### Search among crystals with the half-Heusler structure for a target linear thermal expansion coefficient at 300 K

Objective: identify which of 14 crystals with the half-Heusler structure has a linear thermal expansion coefficient at 300 K of 16 ×10⁻⁶/K, within 1 ×10⁻⁶/K. The linear thermal expansion coefficient at 300 K is calculated for one candidate at a time with PBEsol in VASP. For each candidate, the bulk modulus from earlier calculations is as follows.

```
candidate  bulk modulus (GPa)
ZrPtGe                 159.41
RbKTe                   13.43
MgPdBi                  80.15
HfPdPb                 126.46
MgAgSn                  64.66
ZrRuSb                 151.04
CaAuAs                  69.87
RuMoSi                 229.57
HfPtGe                 166.45
AlGaAu                 105.36
LiAlSn                  47.68
TiPtGe                 167.77
TiNiSn                 137.78
MgAgBi                  59.53
```

The choice is guided by earlier results for crystals with the half-Heusler structure: in these, the linear thermal expansion coefficient at 300 K is mostly smaller where the bulk modulus is higher. The first candidate is RuMoSi. Its linear thermal expansion coefficient at 300 K is 5 ×10⁻⁶/K. Below target. Selecting a lower bulk modulus: HfPdPb, bulk modulus 126.46 GPa, result 9 ×10⁻⁶/K. The value is too low. MgAgBi, with its lower bulk modulus of 59.53 GPa, is calculated next and yields 17 ×10⁻⁶/K. The result agrees with the target of 16 ×10⁻⁶/K within the tolerance. This crystal is therefore the one sought, found after three runs.